# Setting the volume per atom of ZnCd2Te3 (C2) by varying the share of Te replaced by S

The aim is the share of Te replaced by S at which ZnCd2Te3 (C2) has a volume per atom of 32.224 Å³, to within 0.500 Å³. Calculations use PBEsol in the unnamed plane-wave code. The available settings are 0, 16.7, 50, 83.3 and 100 %. No other setting can be run.

The search begins at 100 %, with a result of 22.697 Å³. Since the first run already used an end setting and fell short, the remaining candidates all lie on one side of it. Of these, 50 % was tried next and gave 27.049 Å³.

Right direction, too small a step. The next run, at 16.7 %, gives 30.130 Å³. The last step went the right way but not far enough, so 0 % comes next. It gives 31.913 Å³. That result is within the tolerance, and the search stops after four runs.

Taken together, the runs form the sequence shown in the table below, from first to last.

```
share replaced (%)	volume per atom (Å³)
100	22.697
50	27.049
16.7	30.130
0	31.913
```